Among 8 crystals with the wurtzite structure, we look for one with a mean nearest-neighbour distance of 2.68 Å within 0.02 Å, calculating the mean nearest-neighbour distance with PBE+SOC in SIESTA 5.4.2 for one candidate at a time. The mean atomic mass of each candidate is already known and appears in the following table.

\begin{tabular}{lr}
\hline
candidate & mean atomic mass (u) \\
\hline
ZnTe & 96.49 \\
CdTe & 120.00 \\
ZnO & 40.69 \\
GaP & 50.35 \\
InN & 64.41 \\
BeTe & 68.31 \\
LiI & 66.92 \\
CdO & 64.20 \\
\hline
\end{tabular}

Earlier results for crystals with the wurtzite structure show that those with a higher mean atomic mass mostly have a larger mean nearest-neighbour distance. This guides the choice of candidates.

The first candidate is CdTe, and its mean nearest-neighbour distance comes out as 2.85 Å.

We continue with ZnTe, whose mean atomic mass is lower at 96.49 u, because the last result is too high. This yields 2.67 Å.

The value lies within the tolerance, so this is the crystal in question and no further candidates need checking.